I wanted to find the pressure at which the band gap of TiSiO4 (R-3m) reaches 3.27 eV, within 0.01 eV, using PBE calculations in SIESTA 5.4.2. In this setup, runs are possible only at 0, 2, 4 and 8 GPa.

At 0 GPa, the first result was 3.21 eV. I started at the end of the available range and got a value that was too low. That leaves only the settings on one side, and I continued with 4 GPa, which gave 3.27 eV. The result lies within the tolerance of the target, so no further runs are needed.